Target: transverse speed of sound = 2.150 km/s ± 0.100 km/s. Candidates: 14 crystals that contain lithium. Method: MACE-MPA-0 in MACE, one candidate per run.

For every candidate the mean atomic mass is available in advance:

| candidate | structure | mean atomic mass (u) |
|---|---|---|
| Li4AlAgAu2 | R-3m | 70 |
| Li6CdO4 | P4_2/nmc | 20 |
| RbLiBi2O6 | R3 | 61 |
| LiYCu4 | F-43m | 58 |
| LiHf2BiO6 | Fm-3m | 67 |
| NaLi3Nb4N8 | R-3m | 33 |
| CaLi2SiO4 | P3_121 | 18 |
| LiAu2Pt | P2/m | 149 |
| Na5Li2AgO4 | C2/m | 25 |
| LiBiO3 | R-3c | 53 |
| Cs4Na3LiSi2O8 | P1 | 44 |
| Li6BiSbO8 | P2 | 31 |
| Li4HgRh2Pb | R3m | 80 |
| NaLiIr2O4 | P2/m | 60 |

Earlier results for crystals that contain lithium show that those with a higher mean atomic mass mostly have a lower transverse speed of sound. This guides the choice of the next candidate. LiAu2Pt is calculated first. Its transverse speed of sound is 1.496 km/s. The result falls short of the target. The next candidate has a lower mean atomic mass: Li4HgRh2Pb (80 u), giving 1.446 km/s. The result for Li4HgRh2Pb does not follow the rule of thumb and moves away from the target. The mean atomic mass alone does not govern the outcome. The search continues. Since the value lies below the target, LiYCu4 is chosen for its lower mean atomic mass of 58 u. It yields 2.231 km/s. This crystal is the one sought, and the search ends after three runs.